## A target ionisation energy among single layers

Which of 9 single layers has an ionisation energy of 9.19 eV, within 0.10 eV? We calculate the ionisation energy for one candidate at a time with r2SCAN in GPAW 26.7.0. The geometries were taken from an earlier relaxation carried out with PBEsol. From earlier calculations, we have the following values of band gap for the candidates.

| candidate | band gap (eV) |
|---|---|
| SnO | 3.42 |
| ZrMo2O8 | 3.67 |
| CaCdCl4 | 4.88 |
| PbO | 3.11 |
| TiGeO3 | 2.03 |
| GeSnO4 | 3.54 |
| GeO | 2.63 |
| CdS | 1.20 |
| PtS2 | 2.03 |

The choice is guided by earlier results for single layers: those whose band gap is larger mostly have an ionisation energy that is higher. First up is TiGeO3, which gives 6.04 eV. The value falls short, so we move to ZrMo2O8, with a larger band gap of 3.67 eV, and obtain 9.20 eV. That settles it: this is the crystal the search set out to find.